Sought here is the thickness of a film with (100) faces at which SnO2 (rutile) attains a band gap of 1.21 eV, within 0.02 eV, as calculated with PBE in the unnamed code. Calculations can only be run at 7.2, 9.7, 12.1 and 14.5 Å.

The search begins at 9.7 Å, which gives 1.44 eV. Too high so far. A single run cannot show the direction, so the next run is at 7.2 Å, which gives 1.55 eV. As the last step led away from the target, 12.1 Å is tried next, giving 1.30 eV. Right direction, not far enough. Going further, to 14.5 Å, gives 1.20 eV. With this, the search is complete after four runs.

For reference, the complete set of runs is tabulated here in chronological order.

| thickness (Å) | band gap (eV) |
|---|---|
| 9.7 | 1.44 |
| 7.2 | 1.55 |
| 12.1 | 1.30 |
| 14.5 | 1.20 |